For GaP (R-3m), the band gap is to be brought to 0.734 eV, within 0.020 eV, by choosing the biaxial strain in the (0001) plane. Calculations with WC in FLEUR at different settings settle the question. The geometries were taken from an earlier relaxation with PBEsol, a method different from the one used here. Calculations are available only at -1.5, -0.75, 0, +0.75 and +1.5 %, so the answer has to be chosen from among these settings.

A first calculation at 0 % yields 0.672 eV. The value is below the target, but one run alone does not show the direction, so we try -0.75 % next and obtain 0.590 eV. On a straight line through the last two points, the target lies at about +0.57 %. The closest setting we can use is +0.75 %, and there the result is 0.747 eV. Since this lies within the tolerance of the target value, we stop here, having made three runs in total.

Each run mentioned above appears once in the table that follows, in the order it was done.

| strain (%) | band gap (eV) |
|---|---|
| 0 | 0.672 |
| -0.75 | 0.590 |
| 0.75 | 0.747 |